### Target Fermi velocity for NbW2Mo (Imm2): search over shear strain between [001] and [100]

For NbW2Mo (Imm2), we look for the shear strain between [001] and [100] at which the Fermi velocity equals 7.461 ×10⁵ m/s to within 0.004 ×10⁵ m/s. Each run uses LDA in Elk. All crystals entered the calculations in structures previously relaxed with PBE. Calculations can be done at 0, +1.8, +3.6 and +5.4 % only, which sets the resolution of the answer.

At 0 %, the first result is 7.519 ×10⁵ m/s. Run one was made at the edge of the available settings. Its value was too high, which leaves settings on one side only. Setting +1.8 % comes next and gives 7.498 ×10⁵ m/s. The straight line through the last two results meets the target at roughly +5.0 %. Running at the nearest setting, +5.4 %, gives 7.434 ×10⁵ m/s. From the last two runs, a linear estimate gives +3.9 %. At +3.6 %, the closest available setting, the result is 7.462 ×10⁵ m/s. That meets the target of 7.461 ×10⁵ m/s within the tolerance. The search ends after four runs.

Every run described above appears in the following table, in order of execution.

| strain (%) | mean Fermi velocity (×10⁵ m/s) |
|---|---|
| 0 | 7.519 |
| 1.8 | 7.498 |
| 5.4 | 7.434 |
| 3.6 | 7.462 |